Find the pressure for which the minimum direct gap of Zn2GaAgO4 (P2/m) is 2.613 eV, to within 0.007 eV. The minimum direct gap comes from HSE06@PBE calculations in GPAW. The geometries come from an earlier relaxation with PBEsol, not from the method used for the values. The available settings are 0, 2, 4 and 6 GPa. There are no runs at any other setting.

First run, at 0 GPa: 2.516 eV. Too low at an extreme setting means the search can only move one way. The next run uses 2 GPa and returns 2.567 eV. On a straight line through the last two results, the target sits at about 3.8 GPa. At 4 GPa, the nearest setting, we get 2.618 eV. This lies within the tolerance of the target, and the search is done.